The question here is which of 11 crystals of space group P-3m1 has an elastic constant C33 of 147.31 GPa to within 20.00 GPa. We calculate the elastic constant C33 candidate by candidate with PBEsol, using the unnamed plane-wave code.

The following table collects the volume per atom for each candidate, as obtained in earlier calculations.

| candidate | volume per atom (Å³) |
|---|---|
| ZrMoN2 | 10.84 |
| In2CuAg | 20.13 |
| TiTa2Ru3 | 15.05 |
| LaIn2N3 | 14.25 |
| KTiS2 | 19.91 |
| Na2PdC2 | 17.91 |
| Al3Ni2Rh | 12.30 |
| HfNb2 | 18.65 |
| Bi2Se3 | 29.12 |
| Fe2N3 | 8.05 |
| Nb4Al2CN | 14.07 |

Among crystals of space group P-3m1, a larger volume per atom has mostly gone together with a lower elastic constant C33 in earlier results. This trend guides which candidate we try next.

Calculating TiTa2Ru3 first, we find an elastic constant C33 of 385.16 GPa. To bring the result down, we pick a crystal with a larger volume per atom, namely KTiS2 (19.91 Å³), and obtain 139.20 GPa. This is close enough to 147.31 GPa to satisfy the tolerance, and we take this crystal as the result.